Using LAMMPS 22 Jul 2025 at the Stillinger-Weber level, we search for the biaxial strain in the (0001) plane at which ZnS (P6_3mc) attains a volume per atom of 19.48 Å³, to within 0.03 Å³. No settings other than -1.6, -0.8, 0, +0.8 and +1.6 % were included in the calculations.

The first calculation, at 0 %, gives 19.75 Å³. The present value is too high. Because stretching a crystal usually gives it more volume, the appropriate next setting is -0.8 %, and this yields 19.62 Å³.

From a linear estimate through the last two points, the target should lie at roughly -1.66 %. At -1.6 %, the closest available setting, we obtain 19.50 Å³. As this matches 19.48 Å³ within the tolerance, the procedure is complete after three runs.